The aim is a uniaxial stress of 0.927 GPa for CuAu2Sn3 (P-3m1), within 0.100 GPa, and the setting to vary is the strain along [1-100] under uniaxial stress. Each run is a PET-OMat-S calculation in UPET. Keep in mind that the only settings I am able to compute are -2, -1, +1 and +2 %.

Starting at -1 %, I find -0.567 GPa.

So far the result is too low, and I know that more stretching needs more tensile stress. That points me to +2 %. It gives 1.111 GPa.

Since the results at -1 % and +2 % bracket the target, the next run is at +1 %, between them. This gives 0.612 GPa.

I end the search without a match. Settings +1 % and +2 % bracket 0.927 GPa, yet both miss it by more than the tolerance. I report +2 %, the closer one, with 1.111 GPa, and note that linear interpolation puts the target near +1.6 %.